## Finding the biaxial strain in the (001) plane that gives YSc2In2N5 (Imm2) a chosen mean nearest-neighbour distance

For YSc2In2N5 (Imm2), we look for the biaxial strain in the (001) plane that gives a mean nearest-neighbour distance of 2.3056 Å (within 0.0010 Å). Calculations with r2SCAN in VASP will tell us. Keep in mind that we cannot pick any setting we like. Runs exist for -2, -1, 0, +1 and +2 % and nothing else.

Run one, at 0 %, gives 2.2921 Å.

We are too low at the moment. Recall that stretching a crystal usually moves its atoms apart. This points us to +1 %, which gives 2.2986 Å.

A linear estimate from the last two runs puts the target near +2.1 %. We take the closest setting we have, +2 %. The result is 2.3056 Å.

That is within the tolerance, so the search ends.